Mo5SiB2 (I4/mcm): finding the pressure that gives the wanted volume per atom

We calculate the volume per atom of Mo5SiB2 (I4/mcm) with r2SCAN in VASP 6.6.1 at several values of the pressure, and stop when it reaches 12.50 Å³ within 0.02 Å³. At present the workflow accepts just the settings 0, 2.5, 5, 7.5 and 10 GPa.

The first result is 12.61 Å³, at 0 GPa. The current value is too high, and pressure lowers the volume per atom. The next run therefore uses 2.5 GPa and returns 12.50 Å³. This lies within the tolerance, and the search closes after two runs.